Search over pressure for LiFeS2O8 (C2/m). Target band gap: 3.696 eV within 0.004 eV. Each run is a PBEsol0 calculation in VASP 6.6.1. The crystal structures were relaxed beforehand with PBEsol. Calculations can be done for 0, 2, 4 and 6 GPa and for no other settings.

Run 1, at 0 GPa: 3.834 eV. Run one was at an extreme setting. The value was above the target. Only one direction is left to search. 2 GPa was tried next. Result: 3.732 eV. The change was in the right direction. A further step to 4 GPa gives 3.698 eV. This lies within the tolerance. The search ends.